Matching a set transverse strain for CdPbTeSe (R3m) by varying the strain along [0001] under uniaxial stress

The transverse strain of CdPbTeSe (R3m) is calculated at several values of strain along [0001] under uniaxial stress with r2SCAN in VASP, until it reaches -0.29 % to within 0.05 %. Results can only be obtained for -1.6, -0.8, +0.8 and +1.6 %.

Starting at -0.8 %, the result is 0.28 %. At this stage the result is too high. It is known that a crystal that is stretched in one direction usually shrinks across it, so the search moved to +0.8 %, which gave -0.26 %. That is close enough to the target of -0.29 %, and the search stops after two runs.